The task is to find the biaxial strain in the (0001) plane at which VCr2AlO6 (R3) has a mean nearest-neighbour distance of 1.9396 Å, to within 0.0020 Å. The calculations use SevenNet-0+D3(BJ) in SevenNet. The calculations can be set up for the following settings and no others: -2, -1, 0, +1 and +2 %.

We start at +1 % and obtain 1.9472 Å. So far the result is too high. We know that stretching a crystal usually moves its atoms apart. This points to 0 % as the next setting, which gives 1.9390 Å. The result lies within the tolerance, and the target of 1.9396 Å is met after two runs. The exact value 1.9396 Å would lie at about +0.07 %, interpolating between the runs.